Calculations with Quantum ESPRESSO, using PBEsol, are performed candidate by candidate in order to find which of 11 crystals that contain indium has a formation energy of -1.4082 eV/atom, within 0.0500 eV/atom.

The table below lists the volume per atom of each candidate, taken from calculations carried out previously.

```
candidate       structure  volume per atom (Å³)
YInMoSiS8           I-4m2                23.568
In2PN                 R3m                20.178
AlGaIn2O4           P-3m1                12.176
ScAl2In3N6           P31m                13.430
InCu7O4              P2/m                13.662
In6Sb5P              Pmm2                32.838
In4SbP2N               Cm                24.372
In2Pd        antifluorite                21.306
ScAl2GaInN5            Cm                12.235
Al3InNi2             Fmm2                14.779
Y2InN3               C2/c                13.763
```

Among crystals that contain indium, a larger volume per atom has generally gone together with a higher formation energy in earlier results. The search makes use of this.

1. First in line is In4SbP2N, with a calculated formation energy of -0.0128 eV/atom.
2. To lower the result, a candidate with a smaller volume per atom is needed, and AlGaIn2O4 (12.176 Å³) is calculated next, giving -1.8659 eV/atom.
3. The two most recent results, taken as lying on a straight line, indicate a volume per atom of approximately 15.188 Å³. Al3InNi2, with 14.779 Å³, is closest to this and yields -0.3352 eV/atom.
4. Of the candidates not yet calculated, ScAl2In3N6, with a volume per atom of 13.430 Å³, lies nearest to the linear estimate of 12.954 Å³. It gives -0.7481 eV/atom.
5. The value lies above the target, and ScAl2GaInN5, whose volume per atom of 12.235 Å³ is smaller, is tried next. The result is -1.0155 eV/atom.

After five runs, the search ends without a match. The rule that guided it, together with the values obtained, points to a volume per atom between 12.176 Å³ and 12.235 Å³ for a target of -1.4082 eV/atom, but no candidate left untried lies in that range. Of the crystals computed, ScAl2GaInN5 came closest, with -1.0155 eV/atom.